I ask at which thickness of a film with (11-20) faces the mean nearest-neighbour distance of ScBC (P6_3/mmc) reaches 1.8907 Å, within 0.0010 Å, and answer it with r2SCAN calculations in VASP 6.6.1. For this question I am restricted to runs at 4.4, 5.8, 7.3 and 8.7 Å.

A first calculation at 4.4 Å yields 1.8798 Å.
The first run used a setting at one end of the available range, and its result was too low. Only the settings on one side of it are left, so I run 5.8 Å next. It gives 1.8904 Å.
This meets the target of 1.8907 Å within the tolerance, so no further run is needed.